**Finding the biaxial strain in its plane at which PbI2 (single layer) reaches a wanted ionisation energy**

This search targets an ionisation energy of 6.75 eV (within 0.01 eV) for PbI2 (single layer), varying the biaxial strain in its plane. All runs use r2SCAN in VASP. Runs can be performed at -1, -0.5, 0, +0.5 and +1 %, but not at any intermediate setting.

At -1 %, the first result is 6.65 eV.
Starting from an extreme setting, the first result came out too low. This leaves the settings on one side only, and the next run, with 0 %, yields 6.70 eV.
Drawing a straight line through the latest two points puts the target near +1.00 %. At +1 %, the closest setting, the result is 6.75 eV.
This meets the target: at +1 %, the result is 6.75 eV, after three runs.